### Searching over biaxial strain in the (0001) plane for a target mean nearest-neighbour distance in Mo2Te3Se (P3m1)

Here we search for one setting. What biaxial strain in the (0001) plane brings the mean nearest-neighbour distance of Mo2Te3Se (P3m1) to 2.667 Å? We accept any result within 0.001 Å. The runs use VASP 6.6.1 with PBE+D3(BJ). Our choice is limited to -1.5, -0.75, 0, +0.75 and +1.5 %. Any other setting is outside what we can compute.

Our starting point is 0 %. There the value is 2.657 Å.

We are too low at the moment. Recall that stretching a crystal usually moves its atoms apart. This points us to +1.5 %, which gives 2.667 Å.

That meets the tolerance. No further runs are needed.